## Setting the mean nearest-neighbour distance of ZnO (wurtzite) by biaxial strain in the (10-10) plane

Task: find the biaxial strain in the (10-10) plane at which the mean nearest-neighbour distance of ZnO (wurtzite) reaches 1.9655 Å, within 0.0010 Å. Calculations use r2SCAN in VASP. We can run at -2.4, -1.2, 0, +1.2 and +2.4 % and at no other setting.

The first run is at 0 %. It gives 1.9749 Å. It is known that stretching a crystal usually moves its atoms apart. The value is too high, so -2.4 % is the next setting. It gives 1.9620 Å. A straight line through the last two runs reaches the target at about -1.7 %. The nearest available setting is -1.2 %. It gives 1.9685 Å. The target 1.9655 Å sits between the results for -2.4 % and -1.2 %. These settings are neighbours, and no setting lies between them. Neither result is within the tolerance. Best result: 1.9685 Å, from -1.2 %. Estimated crossing point on a straight line: about -1.8 %.